**In2CdSe4 (I-42m): the biaxial strain in the (001) plane required for a given volume per atom**

Calculations with PBEsol in CP2K 2026.2 were used to find the biaxial strain in the (001) plane at which In2CdSe4 (I-42m) has a volume per atom of 28.89 Å³, within 0.06 Å³. The settings at which runs are possible are limited to -2.4, -1.2, 0, +1.2 and +2.4 %.

First, a run at 0 % was made, giving 28.37 Å³. The run so far gave a value that is too low, and stretching a crystal usually gives it more volume. This points towards +2.4 %, which was run next and gave 28.93 Å³. This agrees with the target of 28.89 Å³ within the tolerance. In total, two runs were made. By interpolation between the runs, exactly 28.89 Å³ would be reached at about +2.23 %.